The target is a minimum direct gap of 0.35 eV for Ga3In2As4P (R3m), within 0.03 eV. The setting to vary is pressure. Each run uses revTPSS in VASP 6.6.1. The geometries were not relaxed in this step. They had been relaxed with PBEsol before. The settings at which a calculation may be performed are restricted to 0, 2, 4 and 6 GPa.

The first result is 0.15 eV. It comes from the run at 0 GPa. The first run used a setting at one end of the range. Its result was too low. Only settings on one side remain. The next run uses 4 GPa. It gives 0.43 eV. A straight line through the last two runs reaches the target at about 2.9 GPa. The nearest available setting is 2 GPa. It gives 0.30 eV. The available settings cannot reach 0.35 eV. The target lies between the results of the neighbours 2 GPa and 4 GPa. Each result is outside the tolerance. The nearer one belongs to 2 GPa: 0.30 eV. On a straight line, the target would be reached at about 2.8 GPa.

The table below lists every run. The runs appear in the order in which they were made.

```
pressure (GPa)  minimum direct gap (eV)
0                                  0.15
4                                  0.43
2                                  0.30
```